## Screening sheets that contain silicon by ionisation energy

The task was to find, among 11 sheets that contain silicon, one whose ionisation energy was 6.0 eV within 0.1 eV. Candidates were calculated one at a time with rVV10 in the unnamed plane-wave code.

The table below lists the band gap of each candidate from earlier calculations.

\begin{tabular}{lrr}
\hline
candidate & form & band gap (eV) \\
\hline
SiBiTe3 & 3 layers & 0.75 \\
SiS2 & turned 180°, S over a deeper S & 1.29 \\
In2SiS3 & single layer & 2.25 \\
ScSiSe3 & 4 layers & 1.23 \\
SiP & single layer & 1.88 \\
CrSiTe3 & 2 layers & 0.55 \\
SiSbTe3 & 4 layers & 0.46 \\
SiTe2 & 2 layers & 0.83 \\
Al2Si4O11 & single layer & 4.15 \\
Cr2SiGeTe6 & 2 layers & 0.43 \\
Cr2SiGeSe6 & single layer & 0.88 \\
\hline
\end{tabular}

For sheets that contain silicon, a larger band gap had mostly come with a higher ionisation energy in earlier results, so the search followed that trend.

For the first candidate, Cr2SiGeTe6, the ionisation energy came out as 5.2 eV. The value fell short of the target, so we moved to a larger band gap and took SiP (1.88 eV), which gave 5.9 eV. It met the target of 6.0 eV, so no further crystals were examined.